Among 8 crystals that contain zinc, we look for one with an effective electron mass of 0.41 mₑ, to within 0.01 mₑ. Each candidate is calculated in turn with r2SCAN+D4, using the unnamed plane-wave code.

From earlier calculations we already know the minimum direct gap of every candidate. They are collected here.

| candidate | structure | minimum direct gap (eV) |
|---|---|---|
| ZnHgSe2 | Pna2_1 | 0.542 |
| Zn5SeS4 | R3m | 2.195 |
| Mg3Zn2CdSe3S3 | P31m | 2.414 |
| Mg5ZnSe6 | R3 | 3.084 |
| ZnIn2O4 | spinel | 1.972 |
| Zn2Cd2SeS3 | R3m | 1.650 |
| Zn2GaPN4 | I-4 | 3.461 |
| Ca2ZnO3 | P-3m1 | 4.018 |

For crystals that contain zinc, earlier results suggest that where the minimum direct gap is larger, the effective electron mass is mostly larger as well. That points us toward the next candidate.

1. The search begins with ZnHgSe2, whose effective electron mass turns out to be 0.05 mₑ.
2. Too low. The next candidate, Zn2GaPN4, has a larger minimum direct gap of 3.461 eV and gives 0.30 mₑ.
3. The value falls short, so we go to Ca2ZnO3, whose minimum direct gap of 4.018 eV is larger. We obtain 0.41 mₑ.

That matches the target of 0.41 mₑ, so this crystal is the one sought.